At what share of Se replaced by S does Cd4TeSe3 (Pmm2) reach a mean nearest-neighbour distance of 2.572 Å, within 0.005 Å? Calculations with PBEsol in GPAW 26.7.0 can answer that, as follows. The set of settings is fixed at 0, 33.3, 66.7 and 100 %, and runs outside that set are not possible.

At 100 % the result is 2.556 Å.

The first run used a setting at one end of the range, and its value came out too low. That leaves only the settings on one side, so the next run uses 66.7 %. It gives 2.582 Å. The neighbouring settings 66.7 % and 100 % give results on either side of 2.572 Å, but both miss the tolerance, and there is nothing in between to try. The better of the two is 66.7 %, with 2.582 Å. Linear interpolation between them suggests the target would be reached at about 80 %.